**Search over biaxial strain in the (110) plane for a target strain normal to the plane of Al4CuRu (P4/mmm)**

Target: strain normal to the plane of Al4CuRu (P4/mmm) equal to 1.5 % (tolerance 0.1 %). Varied: biaxial strain in the (110) plane. Method: PBE, SIESTA. The permitted settings are -1.5, -0.75, +0.75 and +1.5 %. No other values can be requested.

The first run, at +1.5 %, gives -1.4 %. Value so far: too low. Physically, a crystal that is stretched in a plane usually gets thinner across it. The search therefore moves to +0.75 %, with the result -0.7 %. The last two runs, joined by a straight line, give an estimate of -1.61 %. At -1.5 %, the nearest setting available, the result is 1.5 %. This is within the tolerance, and the search ends.